Adjusting the biaxial strain in the (001) plane to reach a target band gap in Al12Sb3As8P (Cm)

I looked for the biaxial strain in the (001) plane at which Al12Sb3As8P (Cm) has a band gap of 1.243 eV, allowing 0.005 eV either way, using PBE in VASP. Only the settings 0, +0.5, +1 and +1.5 % can be run, and no values in between.

The starting point was +1 %, where the result was 1.208 eV. Since the value was too low and the direction was not yet known, I made a second run at +0.5 %, obtaining 1.246 eV.

With this result the target is met within the tolerance, after two runs. Interpolating between the runs, exactly 1.243 eV would be reached at about +0.539 %.